The question is which of 10 crystals of space group P-42_1m comes within 7.00 GPa of an elastic constant C11 of 316.42 GPa. Calculations with SevenNet-0 in SevenNet 0.13.0 check one candidate at a time.

Each candidate already has a calculated volume per atom. The values are these:

| candidate | volume per atom (Å³) |
|---|---|
| MgSb2O6 | 12.0 |
| TlBiF4 | 22.8 |
| MgAs2O6 | 10.2 |
| TiRuO4 | 10.9 |
| TiSiO4 | 9.3 |
| HfGeO4 | 11.2 |
| MgBi2O6 | 13.8 |
| PtIrO4 | 11.2 |
| Y2Si3As4O3 | 20.6 |
| Y2Si3P4O3 | 18.4 |

Earlier results on crystals of space group P-42_1m guide the selection. Where the volume per atom is larger, the elastic constant C11 is mostly lower.

The first candidate is MgSb2O6, with an elastic constant C11 of 206.43 GPa. Since the value is too low, we choose MgAs2O6, whose volume per atom is smaller at 10.2 Å³. Its result is 177.99 GPa. Against the rule of thumb, MgAs2O6 lands further from the target. The volume per atom is clearly not the only factor. Since the value is too low, we choose TiSiO4, whose volume per atom is smaller at 9.3 Å³. Its result is 317.11 GPa. That is within the tolerance, so this crystal is the one sought. The search stops here.